### Ionisation energy of sheets that contain platinum: search for a set value

Target: an ionisation energy of 5.65 eV within 0.05 eV. Candidates: 9 sheets that contain platinum. Calculations: PBE, Quantum ESPRESSO, one at a time.

Values of band gap from earlier calculations are as follows.

```
candidate  band gap (eV)
Pt3Se4S2             1.5
Pt2SnSe6             1.1
ZrHfPtS6             1.4
ZrPtS4               0.8
ZrPtSe4              0.2
MnPtSe2S2            0.4
PtO2                 1.7
Pt2SnTe6             0.4
PtSnSe4              0.9
```

In earlier results for sheets that contain platinum, the ionisation energy is mostly higher where the band gap is larger. This is used to select among the candidates.

First, ZrPtSe4. Result: 5.15 eV. Too low. Next candidate, larger in band gap: ZrPtS4 (0.8 eV), with 6.08 eV. The result exceeds the target. Next: MnPtSe2S2, whose band gap is smaller (0.4 eV). Result: 5.64 eV. The result matches the target 5.65 eV, so this is the crystal looked for. The search stops after three runs.